### Finding a crystal with a set density of states near the Fermi level among films that contain titanium

Which of these 13 films that contain titanium has a density of states near the Fermi level of 0.998 states/eV per atom, to within 0.030 states/eV per atom? We work through them one at a time with PBE in VASP.

Before starting, it helps to have the mean nearest-neighbour distance of each candidate at hand. These values come from earlier calculations:

| candidate | crystal structure | film | mean nearest-neighbour distance (Å) |
|---|---|---|---|
| TiCu(100) | P4/nmm | 4.7 Å | 2.59 |
| ZrTiSi4(110) | F222 | 6.4 Å | 2.50 |
| ZrTi5N6(100) | C2/m | 13.0 Å | 2.10 |
| Ti5Al2Si8(010) | – | 10 Å, Al at the surface | 2.53 |
| TiSi2(110) | Cmcm | 10.3 Å | 2.48 |
| HfTiN2(110) | P4/mmm | 11.1 Å | 2.15 |
| TiSb2(101) | I4/mcm | 4.4 Å | 2.79 |
| TiNbAl6(010) | C2/m | 7.7 Å | 2.70 |
| TiMoCS(11-20) | P-6m2 | 4.8 Å | 2.16 |
| Ti2NbN3(010) | Immm | 8.6 Å | 2.09 |
| TiTaSiGe(100) | Pmmn | 3.6 Å | 2.58 |
| Ti4Ta2Ni3(111) | – | 10 Å, Ta at the surface | 2.51 |
| TiAlMo2(001) | – | 10 Å, Al at the surface | 2.66 |

Earlier results tell us that for films that contain titanium, the density of states near the Fermi level is mostly higher when the mean nearest-neighbour distance is larger. That guides the choice here.

The first candidate is TiTaSiGe(100). Its density of states near the Fermi level comes out as 0.806 states/eV per atom.

To bring the value up we choose a larger mean nearest-neighbour distance: TiNbAl6(010) has 2.70 Å and gives 0.644 states/eV per atom.

With TiNbAl6(010) we went further from the target instead of closer. The mean nearest-neighbour distance clearly does not decide everything, but we continue. To bring the value up we choose a larger mean nearest-neighbour distance: TiSb2(101) has 2.79 Å and gives 0.989 states/eV per atom.

This is close enough to the target of 0.998 states/eV per atom, and the search ends with this crystal after three runs.